Which of these 12 crystals that contain germanium has an elastic constant C44 of 54.6 GPa, to within 3.0 GPa? To find out, we calculate the elastic constant C44 for one candidate at a time, using PET-OMat-S in UPET 0.3.1. Before we begin, it helps to look at the volume per atom of each candidate. The values come from earlier calculations and are shown below.

```
candidate    structure  volume per atom (Å³)
FeCo3Si3Ge          R3                  11.3
PdPtGe           P-62m                  15.8
Ni3Ir3Si2Ge        P-6                  12.8
Ac4CuHgGe2        R-3m                  29.9
GeSn5N8           R-3m                  13.1
GeBi2Te2Se2       R-3m                  28.8
Si4Ge5Sn         I-4m2                  23.4
Ti2Co2SiGe         P-6                  13.4
GeSn2Te2Se       P-3m1                  29.1
Ge2SnTe2Se        P3m1                  28.5
Co3PdSi3Ge          R3                  12.1
GeO2            P3_221                  14.4
```

Let us use what is already known about crystals that contain germanium. For these crystals, earlier results show that a larger volume per atom mostly comes with a lower elastic constant C44, and this helps us decide which candidate to try.

Our first choice is Ac4CuHgGe2, and the calculation gives 16.8 GPa. Too low. So the next pick has a smaller volume per atom. Si4Ge5Sn, with 23.4 Å³, gives 53.7 GPa. Because this result is within the tolerance, this crystal is the one we were looking for.